The goal is a mean nearest-neighbour distance of 2.03 Å, within 0.01 Å, among 14 crystals that contain nitrogen. We calculate candidates one by one with TPSS in VASP 6.6.1.

The following table gives the mean atomic mass, known in advance, for each candidate.

```json
[
  {"candidate": "In2PN", "structure": "P-4m2", "mean atomic mass (u)": 69},
  {"candidate": "Zr2TiN3", "structure": "P-3m1", "mean atomic mass (u)": 45},
  {"candidate": "AlBN2", "structure": "Pca2_1", "mean atomic mass (u)": 16},
  {"candidate": "ZrVN2", "structure": "P-6m2", "mean atomic mass (u)": 43},
  {"candidate": "Al3SbPN", "structure": "P3m1", "mean atomic mass (u)": 41},
  {"candidate": "TiN", "structure": "P6_3/mmc", "mean atomic mass (u)": 31},
  {"candidate": "Zr3N4", "structure": "Fd-3m", "mean atomic mass (u)": 47},
  {"candidate": "VMoN2", "structure": "P312", "mean atomic mass (u)": 44},
  {"candidate": "HfN", "structure": "wurtzite", "mean atomic mass (u)": 96},
  {"candidate": "In2AsN", "structure": "P-4m2", "mean atomic mass (u)": 80},
  {"candidate": "Zr3Hf3CN5", "structure": "Cm", "mean atomic mass (u)": 74},
  {"candidate": "Al3PN2", "structure": "P3m1", "mean atomic mass (u)": 23},
  {"candidate": "TiNbCrN3", "structure": "Imm2", "mean atomic mass (u)": 39},
  {"candidate": "HfMoN", "structure": "P3m1", "mean atomic mass (u)": 96}
]
```

The choice of candidates follows earlier results for crystals that contain nitrogen, in which those with a higher mean atomic mass mostly show a larger mean nearest-neighbour distance.

For Al3SbPN, the first candidate, we get 2.19 Å. This is too high, so we move to a crystal with a lower mean atomic mass: AlBN2, with 16 u. It gives 1.67 Å. A straight line through the last two results puts the target at a mean atomic mass of about 33 u. Of the crystals left, TiN comes nearest, with 31 u. It gives 2.03 Å. This crystal matches the target of 2.03 Å, and the search ends.